Calculations with PET-MAD-S 1.6 in UPET are made, candidate by candidate, to find which of 8 crystals of space group P1 that contain germanium reaches a formation energy of -0.67 eV/atom within 0.03 eV/atom.

The table below lists the volume per atom of each candidate, taken from earlier calculations.

| candidate | volume per atom (Å³) |
|---|---|
| Mg3In3SiGe | 22.7 |
| CdCu2GeS4 | 19.8 |
| Si10Ge5Sn | 21.7 |
| Si10Ge5Pb | 22.0 |
| Hg2GeSnAs3P | 26.1 |
| HfSi4GeN8 | 10.7 |
| Hg2GeSnSb3P | 30.7 |
| Hg2GeSnBi3P | 32.8 |

For crystals of space group P1 that contain germanium, earlier results indicate that the formation energy is mostly higher where the volume per atom is larger. Candidates are chosen accordingly.

A value of 0.04 eV/atom is calculated for the first candidate, Mg3In3SiGe. As the last value lies above the target, HfSi4GeN8, with a smaller volume per atom of 10.7 Å³, follows. It yields -1.02 eV/atom. With the result too low, CdCu2GeS4 is calculated next, as its volume per atom of 19.8 Å³ is larger. The value obtained is -0.53 eV/atom. The search is closed without a match. A volume per atom between 10.7 Å³ and 19.8 Å³ is called for by the results and the search rule, but none of the untried candidates lies in that interval. The nearest value was found for CdCu2GeS4 (-0.53 eV/atom).